The question is which of 9 crystals of four elements has an electronic permittivity of 10.28, to within 0.20. We answer it with r2SCAN calculations in the unnamed code, one candidate at a time. For each candidate, the band gap is known from earlier calculations and appears in the table below.

| candidate | structure | band gap (eV) |
|---|---|---|
| MgCd2HgS4 | I-42m | 1.61 |
| ZrTiN2O | I4mm | 1.37 |
| MgCdSi2As4 | I-4 | 1.61 |
| Al2Au2SeS3 | C2 | 2.24 |
| CdSiAsP | I2_12_12_1 | 1.50 |
| LiMg2GaS4 | I-42m | 3.86 |
| Ag5PS4Cl2 | Amm2 | 1.83 |
| TaCu3SeS3 | R3m | 1.99 |
| Al2In2AsP3 | Pmm2 | 1.71 |

We rely on earlier results for crystals of four elements, in which a larger band gap mostly accompanies a lower electronic permittivity, to select among the candidates. For LiMg2GaS4, the first candidate, we obtain an electronic permittivity of 4.09. The value falls short of the target, and we choose Al2In2AsP3, whose band gap is smaller at 1.71 eV. It gives 8.69. To bring the value up, we select CdSiAsP, whose band gap of 1.50 eV is smaller, and obtain 10.41. This crystal meets the requirement, and no further candidates need checking.